# Which of the crystals that contain beryllium has the wanted volume per atom

The task here is to find, among 10 crystals that contain beryllium, a crystal whose volume per atom is 21.747 Å³ within 0.600 Å³. Each candidate is calculated in turn with PBE in VASP.

The table below gives the mean atomic mass of each candidate, which is known beforehand.

| candidate | structure | mean atomic mass (u) |
|---|---|---|
| Cr3BeAl9 | P6_3/mmc | 31.37 |
| CrBe4Al | P-3m1 | 19.17 |
| SrTiBePb2 | P4/nmm | 111.78 |
| Zn2Be | Amm2 | 46.59 |
| Zn2Be2TeSe3 | Pmm2 | 64.16 |
| Ca2BeN2 | I4/mmm | 23.44 |
| Be2GeC | P6_3/mmc | 25.67 |
| Zn3Be3Se2S4 | Cm | 42.45 |
| MnBe2 | P6_3/mmc | 24.32 |
| BeCd2HgSe4 | Pm | 93.79 |

For crystals that contain beryllium, earlier results indicate that the volume per atom is mostly larger where the mean atomic mass is higher. The choice of candidates follows this trend. Starting with MnBe2, we obtain a volume per atom of 8.348 Å³. We are below the target, so a crystal with a higher mean atomic mass comes next. For SrTiBePb2, with 111.78 u, the value is 24.902 Å³. From a straight line through the two latest results, the target should be near a mean atomic mass of 95.11 u. The nearest candidate left is BeCd2HgSe4, at 93.79 u, with a result of 26.435 Å³. Contrary to the rule of thumb, BeCd2HgSe4 takes us further from the target. The mean atomic mass evidently does not decide the matter alone, and we continue. Since the value is too high, we choose Zn2Be2TeSe3, which has a lower mean atomic mass of 64.16 u. The calculation yields 21.707 Å³. This is close enough to the target of 21.747 Å³, so this is the crystal we set out to find.